Which pressure gives Y3Si6N11 (P4bm) a lattice parameter a of 9.837 Å, within 0.010 Å? Runs with r2SCAN in VASP 6.6.1 settle the question. Calculations are available only at the following settings: 0, 3, 6, 9 and 12 GPa.

A first run is made at 6 GPa. It gives 9.779 Å. The value so far is too low. Since pressure usually shortens the lattice parameters, the next run uses 0 GPa, which gives 9.898 Å. A straight line through the last two runs reaches the target at about 3.1 GPa. The nearest available setting, 3 GPa, gives 9.837 Å. The value falls inside the tolerance around the target, 9.837 Å, and the search ends.